# Picking a crystal with a set mean nearest-neighbour distance from crystals that contain titanium

This brief searches 11 crystals that contain titanium for one whose mean nearest-neighbour distance is 2.1323 Å, to within 0.0300 Å. Each candidate is calculated in turn with PET-OMAD-S, using UPET 0.3.1.

Each candidate is listed here with its mean atomic mass, which needs no new calculation.

```
candidate  structure  mean atomic mass (u)
TiWMo2Si8      I-4m2                 54.02
Ti2N            R-3m                 36.58
ScTi2N3         Immm                 30.45
TiAl3C3     P6_3/mmc                 23.55
TiSO5           Pnma                 22.85
TiTaC           Imma                 80.28
TiTaN           P31m                 80.94
HfTi3Se8       P-43m                 79.49
TiGe3O8         Immm                 32.81
HfTiSi2         R-3m                 70.63
Ti3Pt          Pm-3n                 84.67
```

Earlier results indicate that, for crystals that contain titanium, the mean nearest-neighbour distance is mostly larger where the mean atomic mass is higher. The choice of candidates follows this pattern.

Calculating HfTi3Se8 first gives a mean nearest-neighbour distance of 2.5782 Å. Since the value is too high, we turn to TiWMo2Si8, with a lower mean atomic mass of 54.02 u. The result is 2.6006 Å. Contrary to the rule of thumb, TiWMo2Si8 took the value further from the target. The mean atomic mass is clearly not all that counts, and the search continues. Since the value is too high, we turn to TiAl3C3, with a lower mean atomic mass of 23.55 u. The result is 2.0302 Å. A linear estimate based on the last two results points to a mean atomic mass of about 29.00 u, and ScTi2N3, the nearest remaining candidate at 30.45 u, yields 2.1141 Å. At 2.1141 Å, ScTi2N3 is close enough to 2.1323 Å, so the search ends here after four runs.